Which of 12 films that contain barium has an electron affinity of 1.818 eV, to within 0.060 eV? The electron affinity is calculated for one candidate after another with r2SCAN in GPAW.

Earlier calculations already provide band gap for all candidates, summarised in this table.

| candidate | crystal structure | film | band gap (eV) |
|---|---|---|---|
| Ba2S3(110) | I4_1md | 8.3 Å | 2.432 |
| Ba2CaMoO6(110) | Fm-3m | 5.9 Å | 2.834 |
| BaGeO3(001) | P2_12_12_1 | 12.8 Å | 4.120 |
| BaSe2(010) | C2/c | 9.6 Å | 1.183 |
| BaSrTe2(001) | – | 13 Å, Ba at the surface | 1.988 |
| Ba2YTaO6(110) | Fm-3m | 8.9 Å | 2.633 |
| BaH2(100) | Pnma | 9.9 Å | 3.210 |
| Ba2TaBiO6(010) | C2/m | 12.2 Å | 2.845 |
| BaSe(001) | rock salt | 16.7 Å | 2.272 |
| BaTeO3(001) | P2_1/m | 20.3 Å | 3.079 |
| BaCdPF(100) | P4/nmm | 8.7 Å | 1.429 |
| BaMoS4(001) | I4_1/a | 4.1 Å | 1.947 |

Guiding the choice is a rule from earlier results for films that contain barium: as band gap rises, electron affinity mostly falls.

A first calculation on Ba2CaMoO6(110) yields 2.047 eV. Since the result is too high, BaTeO3(001) is chosen next for its larger band gap of 3.079 eV, and it gives 2.244 eV. The result for BaTeO3(001) moved away from the target, against the rule of thumb, so band gap is not all that counts. The search goes on. Since the result is too high, BaH2(100) is chosen next for its larger band gap of 3.210 eV, and it gives 1.777 eV. This crystal is the one that was looked for, and the search ends here.